**Search for the strain along [0001] under uniaxial stress that gives NiTe (NiAs type) the wanted density**

Calculations with LDA (SIESTA) were used to establish which strain along [0001] under uniaxial stress brings the density of NiTe (NiAs type) to 8.92 g/cm³, with a tolerance of 0.01 g/cm³. Only the settings -3, -2, -1 and 0 % were accessible in the calculations.

Starting at -1 %, the calculation yields 8.86 g/cm³. Given that stretching a crystal usually lowers its density, and that the value so far is too low, the next setting is -3 %. It gives 8.93 g/cm³.

Since this is within the tolerance, no further runs are needed, and the search is complete after two runs. Between the runs, interpolation gives about -2.71 % as the setting for exactly 8.92 g/cm³.